Screening of crystals that contain germanium for a given onset of strong absorption

We screen 14 crystals that contain germanium for an onset of strong absorption of 5.40 eV, with a tolerance of 0.10 eV. Each calculation uses PBEsol in GPAW 26.7.0 and treats a single candidate.

The table gives the minimum direct gap of the candidates, taken from earlier calculations.

```
candidate         structure  minimum direct gap (eV)
BeGeP2                I-42d                     1.11
Ge2PN3                 P2_1                     1.36
GeSnO4                  I-4                     2.99
Sc2Ge2O7               C2/m                     4.29
HfGeO3     cubic perovskite                     1.83
GeSiO3     cubic perovskite                     2.38
GeCO4                   I-4                     5.00
ZnCu2GeS4             I-42m                     0.39
GeSnO3     cubic perovskite                     2.39
ZrGeO3     cubic perovskite                     1.80
CdGeP2                I-42d                     0.80
TiGeO4                  I-4                     4.34
ZnCu2GeS4               I-4                     0.60
TiGeO3     cubic perovskite                     2.07
```

Previous results on crystals that contain germanium indicate that the onset of strong absorption is mostly higher where the minimum direct gap is larger. The search relies on this trend.

The first candidate is CdGeP2. Its onset of strong absorption comes out as 1.74 eV.

Since the value is below the target, we try TiGeO4, with a larger minimum direct gap of 4.34 eV. This gives 4.54 eV.

The result is too low. We therefore pick a crystal with a larger minimum direct gap: GeCO4, at 5.00 eV. It gives 5.37 eV.

The target, 5.40 eV, is thus met by this crystal. In total the search took three runs.